## On the pressure required for a given mean nearest-neighbour distance of C (diamond)

This section seeks the pressure that brings the mean nearest-neighbour distance of C (diamond) to 1.536 Å within 0.001 Å, using a series of SCC-DFTB calculations in DFTB+ 25.1. The set of settings at which calculations were possible is limited to 0, 4, 8, 12 and 16 GPa.

At 8 GPa, the initial run yields 1.533 Å. At this stage the result is too low. It is known that pressure usually brings the atoms closer together, and the search therefore moves to 0 GPa. This setting gives 1.540 Å. A straight line through the last two results reaches the target at about 4.6 GPa. The nearest available setting is 4 GPa, which gives 1.537 Å. The target is thus reached within the tolerance, and the search ends here.

For reference, the table below lists every run discussed so far, arranged in the order of execution.

```
pressure (GPa),mean nearest-neighbour distance (Å)
8,1.533
0,1.540
4,1.537
```